This section identifies which of 9 crystals that contain tungsten has a volume per atom of 20.98 Å³, within 0.10 Å³. We calculated candidates one by one with r2SCAN+D3(BJ) in VASP.

For each candidate, the table gives the known mean atomic mass.

| candidate | mean atomic mass (u) |
|---|---|
| W3MoTeSe3S4 (Pm) | 95 |
| WTeSe (P-3m1) | 130 |
| WSeS (P6_3mc) | 98 |
| WMoSe4 (Cm) | 99 |
| WSe2 (P6_3/mmc) | 114 |
| W2MoTe3Se3 (Cm) | 120 |
| W4Se5S3 (Cm) | 102 |
| W2SeS3 (P-3m1) | 90 |
| WMoSe2S2 (P3m1) | 84 |

Earlier results for crystals that contain tungsten show that those with a higher mean atomic mass mostly have a larger volume per atom. We used this to guide the choice. For WMoSe2S2, the first candidate, the volume per atom is 19.12 Å³. To raise the result, we chose W4Se5S3, whose mean atomic mass is higher (102 u). This gives 19.59 Å³. The value is too low. The next candidate, WSe2, has a higher mean atomic mass of 114 u and gives 20.54 Å³. The linear estimate for the mean atomic mass is 120 u. Among those left, W2MoTe3Se3 is closest, at 120 u. Its value is 22.85 Å³. The search ends here with no result. The mean atomic mass sought lies between 114 u and 120 u, as follows from the computed values and the search rule. None of the uncomputed candidates falls in this window. The closest result remains that of WSe2, at 20.54 Å³, against a target of 20.98 Å³.